Target: a maximum zone-centre phonon frequency without LO shift of 348 cm⁻¹ ± 20 cm⁻¹. Candidates: 16 crystals of space group P-6m2. Method: PBEsol, SIESTA, one candidate per run.

The candidates and their volume per atom, as obtained in earlier calculations, are set out below.

| candidate | volume per atom (Å³) |
|---|---|
| ZrMoN2 | 10.8 |
| ScTaS2 | 19.3 |
| Mg2TeSe | 23.5 |
| Sr3Te2Se | 34.0 |
| Ga2InCuO4 | 11.9 |
| Li6BiP | 17.8 |
| BaYSiH | 24.1 |
| SrLiAs | 23.5 |
| Sc2InCuO4 | 13.4 |
| TiMoN2 | 9.7 |
| BaAlGe | 27.7 |
| Co2PBr | 13.9 |
| Sc2AlGaO6 | 10.7 |
| ScInN2 | 14.1 |
| AlGaIn2O6 | 11.4 |
| HfMoN2 | 10.8 |

Within crystals of space group P-6m2, the volume per atom and the maximum zone-centre phonon frequency without LO shift have so far tended to move in opposite directions, those with a larger volume per atom mostly having a lower maximum zone-centre phonon frequency without LO shift. This informs the selection. Candidate 1: ScInN2. Result: 559 cm⁻¹. Too high. Moving to a larger volume per atom, the search takes Mg2TeSe, whose volume per atom is 23.5 Å³, and obtains 340 cm⁻¹. Mg2TeSe meets the target of 348 cm⁻¹ with 340 cm⁻¹, after two runs.